## Tuning the lattice parameter c of Zn3SeS2 (P3m1) by pressure

For Zn3SeS2 (P3m1), the pressure is sought at which the lattice parameter c equals 9.459 Å within a tolerance of 0.008 Å. The lattice parameter c is calculated with Stillinger-Weber using LAMMPS. Calculations are available only at 0, 1.5, 3 and 6 GPa.

Initially, a run is made at 6 GPa. It returns 9.390 Å.

The value obtained so far is too low. Since pressure usually shortens the lattice parameters, the next setting is 3 GPa, which gives 9.463 Å.

This lies within the tolerance, and no further runs are required.